## Finding the share of C replaced by N that gives HfC (rock salt) a chosen volume per atom

The question here is at which share of C replaced by N the volume per atom of HfC (rock salt) reaches 12.3 Å³, to within 0.1 Å³. We answer it with CHGNet 0.3.0 calculations in the chgnet package. Runs were not possible at arbitrary settings. We could use 0, 25, 50, 75 and 100 % and no others.

Our first calculation is at 100 %. The result is 11.6 Å³. We started at the edge of the range of settings. That result was too low, which left only the settings on one side as candidates. Of these, 50 % came next, with a result of 12.1 Å³. A linear estimate from the last two runs puts the target at roughly 30 %. The nearest setting available is 25 %, and the run there yields 12.3 Å³. The value is within the tolerance, which completes the search after three runs.